The mean nearest-neighbour distance of crystals of space group P4/mmm that contain oxygen: picking a crystal that meets a target

Our goal is a crystal with a mean nearest-neighbour distance of 2.1653 Å, allowing 0.0040 Å either way. There are 8 crystals of space group P4/mmm that contain oxygen to choose from, and each calculation, done with MACE-MPA-0 in MACE, covers one of them.

We already know the mean atomic mass of every candidate, as listed below.

```
candidate   mean atomic mass (u)
Ba2TaSnO6                   67.0
SmTiSO2                     52.5
Sr3HfSn2O9                  54.9
La2GePbO6                   65.4
Ca2TiSnO6                   34.3
Ba2TaOsO6                   74.2
LiGaO2                      27.2
SrSc2ZrO6                   36.5
```

Among crystals of space group P4/mmm that contain oxygen, a higher mean atomic mass has mostly gone with a larger mean nearest-neighbour distance in earlier results, which tells us where to look.

1. Starting with Ba2TaSnO6, we get 2.2272 Å.
2. Too high a result points to a lower mean atomic mass, and Sr3HfSn2O9, at 54.9 u, is calculated next, yielding 2.2226 Å.
3. Since the result exceeds the target, the next candidate has a lower mean atomic mass. This is SrSc2ZrO6 (36.5 u), which gives 2.1484 Å.
4. Since the result is too low, SmTiSO2 comes next. Its mean atomic mass of 52.5 u is higher. The calculation gives 2.2111 Å.

The search ends without finding a suitable crystal. By our rule and the values computed so far, the mean atomic mass should lie between 36.5 u and 52.5 u, yet none of the remaining candidates falls there. The closest result was for SrSc2ZrO6, which gave 2.1484 Å.